## Adjusting pressure to reach a target mean nearest-neighbour distance in Ta (bcc)

We want the pressure at which Ta (bcc) has a mean nearest-neighbour distance of 2.8289 Å, with a tolerance of 0.0010 Å. Each run is a PBEsol calculation in the unnamed code. Runs can be done at 0, 1.5, 3 and 4.5 GPa, and at no other setting.

Starting at 0 GPa, the calculation gives 2.8418 Å. At this point the result is too high. It is known that pressure usually brings the atoms closer together. Applying this, the next setting is 3 GPa, and the run gives 2.8287 Å. No further runs are needed, because this value is within the tolerance. In total, the search took two runs.